Among 13 crystals of space group P4mm, we look for an elastic constant C44 of 28.21 GPa. Anything within 4.00 GPa will do. The elastic constant C44 comes from PET-OMat-S calculations in UPET 0.3.1, done for one candidate after another. Each candidate's volume per atom is known from earlier calculations. The table lists them.

```
candidate      volume per atom (Å³)
NbCuRhRu                     14.590
Al3CuPtRh3                   13.604
KSbSO2                       19.521
LaYAu2Bi4                    27.601
Al3NiPtRh                    13.441
K2Mg2BiSb                    33.675
NbCr2RuC2                    11.316
AlGaNiPd                     13.498
Al2CuRh                      14.001
AlGaCu2Rh2Ru2                13.390
Al2CuIr                      14.104
MnFe2Ni8Pt                   11.537
Al3NiRhIr                    13.109
```

We can use a trend seen in crystals of space group P4mm. Those with a larger volume per atom mostly have a lower elastic constant C44.

We begin with LaYAu2Bi4. Its calculated elastic constant C44 is 20.29 GPa. Since the value is too low, a crystal with a smaller volume per atom is chosen next. This is KSbSO2, with 19.521 Å³, and it gives 25.86 GPa. That is our crystal. In total we made two runs.